For Cd3Te2Se (P3m1), we search for the strain along [0001] under uniaxial stress that gives a band gap of 0.95 eV, with a tolerance of 0.01 eV. The calculations use HSE06@PBE in GPAW. The geometries come from an earlier relaxation with r2SCAN. Runs can only be done at the following settings: -1, 0, +1 and +2 %.

At 0 %, our first calculation gives 0.92 eV.
Since the value is too low and one run gives no direction, we try +2 % next, which gives 0.83 eV.
A straight line through the last two runs reaches the target at about −0.7 %. The nearest setting available is −1 %, which gives 0.95 eV.
This value is close enough to the target, and we stop after three runs.